### Finding the biaxial strain in the (0001) plane at which HfMoN2 (P-6m2) has a desired density

The aim was to find the biaxial strain in the (0001) plane at which HfMoN2 (P-6m2) attained a density of 10.69 g/cm³ within 0.04 g/cm³. Calculations were performed with PBEsol in CP2K 2026.2. Only the settings -4.5, -3, -1.5 and 0 % were available for the calculations.

A first calculation was performed at 0 % and yielded 10.19 g/cm³. The value obtained so far was too low. Since stretching a crystal usually lowers its density, the search moved to -1.5 %, which gave 10.44 g/cm³.

Drawing a straight line through the last two points gave an estimate of about -3.0 %. The nearest available setting was -3 %, which gave 10.69 g/cm³. The result was accordingly accepted as matching the target of 10.69 g/cm³, and the search was stopped.